Out of 14 crystals of space group C2/m, which one has a mean nearest-neighbour distance of 2.342 Å within 0.050 Å? Candidates are calculated one at a time with PBE in VASP to answer this. The table below gives the mean atomic mass of each candidate, which is already available.

```
candidate    mean atomic mass (u)
Ca4CSI2                      57.3
Al3Co2Cu                     43.7
CdPbTe2                     143.7
CoW3Si6Ge2                   77.0
Si3PbC                       60.7
Pd4SiGe                      87.7
ZrHf2SnS8                    68.6
Ca10ZnCdO12                  32.1
FeCo3                        58.2
Al3Cu                        36.1
NaTi2BiO6                    42.4
K4AgAuBi2                   109.9
Y2HfTiO7                     46.9
CoIr2Ru                     136.1
```

Earlier results for crystals of space group C2/m show that those with a higher mean atomic mass mostly have a larger mean nearest-neighbour distance, which helps guide the choice of the next candidate.

1. For the first candidate, CdPbTe2, the calculated mean nearest-neighbour distance is 3.131 Å.
2. Being too high, this calls for a candidate with a mean atomic mass that is lower. ZrHf2SnS8, at 68.6 u, gives 2.566 Å.
3. Drawing a straight line through the two most recent results suggests a mean atomic mass near 38.8 u, so the next candidate is Al3Cu, with 36.1 u, which yields 2.694 Å.
4. The result for Al3Cu moved away from the target, against the rule of thumb, so the mean atomic mass is evidently not all that matters. The search continues regardless. Being too high, this calls for a candidate with a mean atomic mass that is lower. Ca10ZnCdO12, at 32.1 u, gives 2.362 Å.

That matches the target of 2.342 Å, and the search ends after four runs.